At what biaxial strain in the (010) plane does the mean nearest-neighbour distance of Al5CoCu (Cm) reach 2.5267 Å, within 0.0006 Å? Calculations with PBEsol in GPAW answer this question. Only the settings -1, -0.5, 0, +0.5 and +1 % can be computed.

At 0 %, the calculation yields 2.5327 Å.

The current value is too high. Since stretching a crystal usually moves its atoms apart, the setting should move accordingly. The next run uses -0.5 %. Its value is 2.5298 Å.

A linear estimate from the last two runs puts the target near -1.03 %. We run at -1 %, the closest available setting, and obtain 2.5269 Å.

The result falls within the tolerance around the target. The search is complete after three runs.